The question here is at which strain along [010] under uniaxial stress the density of Hf5CN4 (C2/m) reaches 13.53 g/cm³, within 0.01 g/cm³, and calculations with PET-MAD-S 1.6 in UPET 0.3.1 are used to answer it. It should be kept in mind that the available settings are restricted to -1.5, -1, -0.5 and 0 %, and no calculation can be performed between or beyond them.

A first calculation at 0 % yields 13.49 g/cm³. It is known that stretching a crystal usually lowers its density. With the current value too low, this fixes the side on which the search must continue, and the run with -0.5 % returned 13.53 g/cm³. This lies within the tolerance, and the search ends here.